Finding the pressure that gives NaYS2 (R-3m) a chosen density

For NaYS2 (R-3m), we look for the pressure at which the density comes to 3.43 g/cm³, within 0.01 g/cm³. Each run is a calculation with PBEsol in Quantum ESPRESSO. Calculations are available only at the following settings: 0, 0.5, 1 and 2 GPa.

The first run, at 0 GPa, gives 3.31 g/cm³. The value so far is too low. Since pressure raises the density, the next setting should lie on the side this indicates, so we try 1 GPa. It gives 3.38 g/cm³.

Taking the last two runs and joining them with a straight line, we expect the target at roughly 1.71 GPa. The closest available setting, 2 GPa, gives 3.44 g/cm³. With this, the target of 3.43 g/cm³ is met within the tolerance, and the search is complete.